The search covers 14 crystals of space group Cm, looking for a band gap of 1.377 eV give or take 0.070 eV. Each candidate is calculated in turn, with PBE in GPAW. The structures had been relaxed beforehand with PBEsol.

Below are the candidates and their already known mean atomic mass.

| candidate | mean atomic mass (u) |
|---|---|
| Ge7Sn5 | 91.83 |
| GaInAs2 | 83.60 |
| In2Cd3GeO8 | 54.82 |
| MgCd4O5 | 55.39 |
| CdH2O2 | 29.28 |
| Al3InSbAs3 | 67.79 |
| Si2Ge3Pb | 80.21 |
| Al3GaIn2P6 | 47.18 |
| Al2SbAs | 62.66 |
| AlGaIn2Se6 | 80.02 |
| MgZnSe2 | 61.91 |
| Al2GaInN4 | 36.82 |
| AlGa4InP6 | 50.54 |
| ZnHg3Te4 | 147.19 |

Earlier results for crystals of space group Cm show that those with a higher mean atomic mass mostly have a smaller band gap. This guides the choice here, though the rule is drawn from crystals of space group Cm only. Starting with Si2Ge3Pb, the result is 0.000 eV. Below the target, so the search moves to a lower mean atomic mass. CdH2O2, with 29.28 u, gives 1.690 eV. A straight line through the last two results puts the target at a mean atomic mass of about 38.71 u. Of those left, Al2GaInN4 comes nearest (36.82 u) and gives 1.764 eV. The result for Al2GaInN4 moved away from the target, against the rule of thumb. So mean atomic mass is not all that counts. The search continues. Since the value is too high, AlGa4InP6 is chosen for its higher mean atomic mass of 50.54 u. Its result is 1.361 eV. That result meets the target of 1.377 eV, and the search stops after four runs.